### Which pressure gives the wanted lattice parameter c for SnS2 (P6_3mc)

The task is to find the pressure at which the lattice parameter c of SnS2 (P6_3mc) reaches 10.931 Å, within 0.060 Å. Calculations with r2SCAN+D3(BJ) in VASP 6.6.1 answer it. Settings are fixed in advance. They are 0, 2, 4, 6 and 8 GPa, and runs are possible at these only.

A first calculation at 0 GPa gives 11.902 Å.

The value so far is too high. It is known that pressure usually shortens the lattice parameters. The next setting is therefore 4 GPa. It gives 11.123 Å.

The last step went the right way. It did not go far enough. The next run is at 8 GPa. It gives 10.762 Å.

The last two runs define a straight line. It meets the target near 6.1 GPa. The run is made at 6 GPa, the nearest setting, and gives 10.918 Å.

This lies within the tolerance. The search took four runs.